Among 12 crystals of space group Cm, one with a shear modulus of 41.61 GPa (tolerance 3.00 GPa) is sought. Each candidate is calculated separately, MACE-MPA-0 in MACE. Each candidate's volume per atom is already known from earlier calculations, as listed below.

```
candidate      volume per atom (Å³)
GaInAs2                      26.823
La4S5O                       25.775
MgZn4O5                      12.373
Al2Ga2InP5                   21.910
Al2SbAs                      26.307
Y2TaAsO8                     12.526
Hf7TaC5                      14.887
ScGa3In2N6                   13.559
LaLu3Y2O9                    13.932
ScAlGa6In4N12                13.184
Sc3GaIn2N6                   14.499
ZrHfTi2N4                    10.888
```

In earlier results for crystals of space group Cm, volume per atom and shear modulus mostly move in opposite directions: a larger volume per atom goes with a lower shear modulus. The next candidate is chosen on that basis.

1. Starting with Y2TaAsO8: 69.99 GPa.
2. To bring the value down, Hf7TaC5 is chosen for its larger volume per atom (14.887 Å³). Result: 98.98 GPa.
3. Hf7TaC5 does not follow the trend in volume per atom and moves away from the target. Proceeding with the remaining candidates. To bring the value down, Al2SbAs is chosen for its larger volume per atom (26.307 Å³). Result: 28.43 GPa.
4. Linear estimate: target near volume per atom 24.174 Å³. La4S5O, at 25.775 Å³, is closest among those left and gives 21.40 GPa.
5. The rule of thumb fails for La4S5O: its result moved away from the target. So volume per atom is not the only factor. The search goes on. To bring the value up, Al2Ga2InP5 is chosen for its smaller volume per atom (21.910 Å³). Result: 40.60 GPa.

This crystal meets the target within the tolerance. The search stops here.